## ZrTi3Si4 (Pm): matching a target mean nearest-neighbour distance by varying the biaxial strain in the (100) plane

We searched for the biaxial strain in the (100) plane that gave ZrTi3Si4 (Pm) a mean nearest-neighbour distance of 2.467 Å, within 0.003 Å. The calculations used PET-MAD-S 1.6 in UPET 0.3.1. The answer had to come from runs at -2.4, -1.2, 0, +1.2 and +2.4 %. Those were the only settings allowed.

The search began at 0 %, which gave 2.502 Å.

The current value was too high. The next step followed from the fact that stretching a crystal usually moves its atoms apart. We chose -2.4 %. It gave 2.467 Å.

That met the tolerance. The search was over after two runs.